**Which thickness of a film with (0001) faces gives AlGaO3 (R-3) the electron affinity we want**

Using LDA in VASP, we look for the thickness of a film with (0001) faces at which AlGaO3 (R-3) reaches an electron affinity of 3.468 eV, allowing 0.009 eV either way. We relaxed the structures with PBE first and then ran the calculations on them. Runs can only be done at the following settings: 4.5, 8.9, 13.4 and 17.9 Å.

The first result, at 17.9 Å, is 3.452 eV.

With the first run at one end of the range and its value too low, the remaining choices all lie on one side. Running 13.4 Å gives 3.474 eV. The target of 3.468 eV is met within the tolerance, and the search ends here.